The goal is an elastic constant C11 of 277.4 GPa, within 10.0 GPa, found among 11 crystals that contain barium. The elastic constant C11 of each candidate is calculated in turn with PBE in SIESTA 5.4.2. For reference, the table below gives the volume per atom of the candidates, taken from earlier calculations.

```
candidate	structure	volume per atom (Å³)
BaSr3	Fm-3m	52.929
BaI2	fluorite	48.371
BaCd2As2	P-3m1	27.982
Ba2ZrPbO6	Fm-3m	15.851
BaTiO3	cubic perovskite	13.083
BaHgSe2	R-3m	45.328
BaSnS2	R-3m	29.650
Ba2LaNbO6	Fm-3m	16.759
BaCd2P2	P-3m1	25.911
BaO2	I4/mmm	17.249
Ba2ZrSnO6	P4/mmm	15.056
```

Among crystals that contain barium, a larger volume per atom has mostly gone with a lower elastic constant C11 in earlier results. That guides the choice here.

First up is BaO2, with an elastic constant C11 of 127.9 GPa. The value falls short, so we pick BaTiO3, with a smaller volume per atom of 13.083 Å³. Its result is 285.3 GPa. That fits the target of 277.4 GPa. The crystal is found after two runs.